Search across 9 films that contain fluorine. Target electron affinity: 3.358 eV ± 0.100 eV. Each candidate is run with PBE in GPAW. Earlier calculations supply mean nearest-neighbour distance for all candidates, listed below.

```
candidate       crystal structure                     film  mean nearest-neighbour distance (Å)
PbF2(111)                fluorite                    3.5 Å                                2.580
Sr2ClF3(11-20)                R3m                    6.3 Å                                2.453
CdF2(111)                fluorite                    9.5 Å                                2.371
KF(001)                 rock salt                   13.6 Å                                2.689
HfNF(100)                  Pmn2_1                    6.6 Å                                2.002
MgZnF4(100)               P-42_1m                    7.1 Å                                1.977
KAlF4(100)                  I-4m2                   18.3 Å                                1.888
K2SiBrF5(110)                   –  12 Å, Br at the surface                                2.048
BaClF(100)                 P4/nmm                    6.6 Å                                2.761
```

For films that contain fluorine, a larger mean nearest-neighbour distance has mostly gone with a smaller electron affinity in earlier results. That trend steers the selection.

CdF2(111) is run first and gives 5.172 eV. This is too high, so a crystal with a larger mean nearest-neighbour distance comes next: BaClF(100), whose mean nearest-neighbour distance is 2.761 Å. It gives 1.274 eV. A straight line through the last two results puts the target at a mean nearest-neighbour distance of about 2.552 Å. Closest remaining: PbF2(111) (2.580 Å), giving 3.300 eV. The result is close enough to 3.358 eV, so this crystal is the one. Search finished.